I looked for the pressure at which the lattice parameter a of HfN (rock salt) reaches 4.525 Å, within 0.002 Å, by calculating it with PBE in VASP. Only 0, 1.5, 3 and 6 GPa can be used as settings.

A first run at 0 GPa results in 4.534 Å.

I found the value to be too high. As pressure usually shortens the lattice parameters, the next setting to try was 3 GPa, and it gave 4.518 Å.

Drawing a straight line through the two most recent results puts the target at roughly 1.7 GPa. The nearest setting I can use is 1.5 GPa. It gives 4.526 Å.

The value is within the tolerance, so the search was complete after three runs.